# Screening crystals of space group I4/mmm that contain nitrogen for a given density of states near the Fermi level

Which of 13 crystals of space group I4/mmm that contain nitrogen has a density of states near the Fermi level of 0.59 states/eV per atom, within 0.02 states/eV per atom? The density of states near the Fermi level is calculated for one candidate at a time, with PBEsol in SIESTA 5.4.2. The mean atomic mass of each candidate is already known. It is listed below.

| candidate | mean atomic mass (u) |
|---|---|
| Zr2VN3 | 46 |
| Hf4N3 | 108 |
| LaN2 | 56 |
| Sc2Ga2As3N | 59 |
| ZnCd2N2 | 64 |
| KN2 | 22 |
| Mn3N2 | 39 |
| Sr2CaN2 | 49 |
| HfSi2N3 | 46 |
| Nb4N3 | 59 |
| TiNb2N3 | 46 |
| Ti3Nb2N5 | 40 |
| HfV2N3 | 54 |

The search was guided by earlier results for crystals of space group I4/mmm that contain nitrogen. In these, the density of states near the Fermi level is mostly lower where the mean atomic mass is higher. Sc2Ga2As3N is calculated first. Its density of states near the Fermi level comes out as 0.18 states/eV per atom. The result is too low. The next crystal, KN2, has a lower mean atomic mass of 22 u. It yields 0.64 states/eV per atom. This exceeds the target. Mn3N2 is chosen next, since its mean atomic mass of 39 u is higher. The result is 0.68 states/eV per atom. The value for Mn3N2 moved away from the target, against expectation. The mean atomic mass is therefore not the whole story. The search goes on. As the value is too high, I went on to Sr2CaN2, whose mean atomic mass of 49 u is higher. The calculation gives 0.64 states/eV per atom. The result is above the target. So the next candidate has a higher mean atomic mass: HfV2N3, at 54 u. It gives 0.59 states/eV per atom. This crystal is the one sought. The search needed five runs in total.